### Searching crystals that contain ruthenium for a target density of states near the Fermi level

Which of 12 crystals that contain ruthenium has a density of states near the Fermi level of 0.509 states/eV per atom, within 0.030 states/eV per atom? The density of states near the Fermi level is calculated for one candidate at a time with PBE in VASP. Previous calculations supply the following values of mean nearest-neighbour distance:

\begin{tabular}{lrr}
\hline
candidate & structure & mean nearest-neighbour distance (Å) \\
\hline
Co3Ni2Ru & P-3m1 & 2.498 \\
RuMoP & P-62m & 2.357 \\
Co3RuSi4 & R3 & 2.324 \\
CaLaRu2O6 & Fm-3m & 2.139 \\
Ba2TiRuO6 & C2/m & 2.143 \\
PdRuSi4 & P4/mmm & 2.463 \\
CaZrRu2O6 & R32 & 2.049 \\
RuW3N4 & P3m1 & 2.007 \\
MgRuP2 & R3m & 2.318 \\
CoNiRu2 & P3m1 & 2.528 \\
NaLaRu2O6 & Amm2 & 2.086 \\
Co3Ni2Ru & P3m1 & 2.486 \\
\hline
\end{tabular}

The choice of candidate follows a pattern seen earlier for crystals that contain ruthenium. Where the mean nearest-neighbour distance is larger, the density of states near the Fermi level is mostly higher as well. First comes Co3Ni2Ru (P-3m1), whose density of states near the Fermi level is 1.326 states/eV per atom. Too high. The next candidate should have a smaller mean nearest-neighbour distance, so we take NaLaRu2O6 (2.086 Å). Its result is 0.541 states/eV per atom. Based on a straight line through the last two values, the target lies at a mean nearest-neighbour distance of approximately 2.069 Å. The closest candidate not yet calculated is CaZrRu2O6, at 2.049 Å, and its result is 0.517 states/eV per atom. This result lies within the tolerance, which identifies the crystal being searched for.